Runs with revTPSS in VASP 6.6.1 are used to find the biaxial strain in its plane at which ZrPtTe2Se2 (single layer) reaches a minimum direct gap of 0.58 eV. A deviation of up to 0.01 eV is accepted. The structures used here come from an earlier relaxation with r2SCAN. Calculations are available only at -1.5, 0, +1.5 and +3 %.

At 0 %, the first run gives 0.69 eV. This is above the target. A second point is needed to see the trend. At -1.5 % the value is 0.58 eV. The target of 0.58 eV is reached within the tolerance. The search ends after two runs.